LaTe (rock salt): finding the share of Te replaced by S that gives a chosen density of states near the Fermi level

The question here is at which share of Te replaced by S the density of states near the Fermi level of LaTe (rock salt) reaches 0.553 states/eV per atom, within 0.005 states/eV per atom. We answer it with WC calculations in Quantum ESPRESSO 7.5. We were able to run the calculations at 0, 33.3, 66.7 and 100 %, and at no other settings.

The initial setting is 100 %, and it gives 0.486 states/eV per atom. Since the value from the first run is too low and that run already used the end of the range, every remaining candidate lies on one side. The next candidate, 33.3 %, gives 0.553 states/eV per atom. The search is therefore complete after two runs.